The search covers 13 crystals of three elements and looks for a volume per atom of 12.26 Å³, allowing 0.40 Å³. Candidates are calculated singly with vdW-DF2, using VASP.

Already known for every candidate, the mean atomic mass is given in the following table.

| candidate | structure | mean atomic mass (u) |
|---|---|---|
| ZrSiC2 | P-4m2 | 35.8 |
| SeCO | R3m | 35.7 |
| HfSiC2 | P-4m2 | 57.6 |
| TiSiC2 | P-4m2 | 25.0 |
| BaSnF6 | R-3m | 46.3 |
| LiAlO2 | R3m | 16.5 |
| NaTi2O4 | Imm2 | 26.1 |
| MgCN2 | R-3m | 16.1 |
| MgBe2N2 | P-3m1 | 14.1 |
| MnNiF6 | R-3 | 28.5 |
| Si7GeC8 | F-43m | 22.8 |
| Ti2CoW | P4/mmm | 84.6 |
| SiC2N4 | Pn-3m | 15.4 |

The choice is guided by earlier results for crystals of three elements, where the volume per atom is mostly larger when the mean atomic mass is higher.

Starting the search, ZrSiC2 is calculated first and gives 14.07 Å³. This is too high, so the next candidate should have a lower mean atomic mass. The choice is MnNiF6, whose mean atomic mass is 28.5 u, and it gives 12.05 Å³. The result matches the target of 12.26 Å³ within the tolerance, so the search stops with this crystal.